## Screening point defects in crystals that contain iodine for a set maximum gap near the Fermi level

The task is to find, among 10 point defects in crystals that contain iodine, a crystal with a maximum gap near the Fermi level of 2.0 eV give or take 0.1 eV. We work through the candidates one by one, using r2SCAN+rVV10 in the unnamed code.

For each candidate, the distance to the site's neighbours is already known from earlier calculations. The values are collected in the following table.

```
candidate,crystal structure,defect,mean distance to neighbours (Å)
SbI3,R-3,"Pb-doped, −0.5% biaxial strain in the (0001) plane, cell of 32 atoms",3.1649
TlI,Cmcm,"Se-doped, cell of 24 atoms",3.2681
NiIClO8,R3,"N-doped, cell of 33 atoms",1.4928
SnPb2I6,P-3m1,"Te-doped, cell of 36 atoms",3.1004
Ge3I5Br,P3m1,16.7% In,3.0931
PbI2,P3m1,"Te-doped, cell of 36 atoms",3.1101
AgBiAsI,R3m,14.3% S,2.8501
Ga2SnI6,R3,"In-doped, cell of 36 atoms",3.1839
ZrPI,–,"6.25% Te, sheet",2.9651
ZnAg2I4,Pmn2_1,"Fe-doped, cell of 28 atoms",2.6269
```

Among point defects in crystals that contain iodine, a larger distance to the site's neighbours usually goes with a larger maximum gap near the Fermi level, according to earlier results. This helps us decide which candidate to try next.

1. The search opens with Te-doped PbI2, whose calculated maximum gap near the Fermi level is 2.2 eV.
2. Too high. The next candidate should have a smaller distance to the site's neighbours, so we pick ZrPI with 6.25% Te, with 2.9651 Å, and get 1.8 eV.
3. A linear estimate from the last two results suggests a distance to the site's neighbours of roughly 3.0376 Å. Ge3I5Br with 16.7% In, with 3.0931 Å, is the nearest candidate left, and its result is 0.3 eV.
4. The result for Ge3I5Br with 16.7% In moved away from the target, against the rule of thumb, so distance to the site's neighbours is not all that matters. The search goes on. We are too low, which points to a crystal with a larger distance to the site's neighbours. With 3.1004 Å, Te-doped SnPb2I6 fits, and it gives 2.0 eV.

This crystal matches the target of 2.0 eV, so the search ends after four runs.